This entry searches for the biaxial strain in the (001) plane at which the mean nearest-neighbour distance of SiGeSn2 (P-4m2) is 2.6169 Å, allowing 0.0005 Å. GFN1-xTB calculations in tblite supply the values. The setup allows runs at -1.5, -1, -0.5 and 0 %, with no settings in between or beyond these.

First run: at -1.5 %, the value is 2.6104 Å. The value so far is too low. Since stretching a crystal usually moves its atoms apart, the next run moves to -1 %, which gives 2.6135 Å. A straight line through the last two runs reaches the target at about -0.45 %. The nearest available setting is -0.5 %, which gives 2.6166 Å. With this result inside the tolerance, the search is complete after three runs.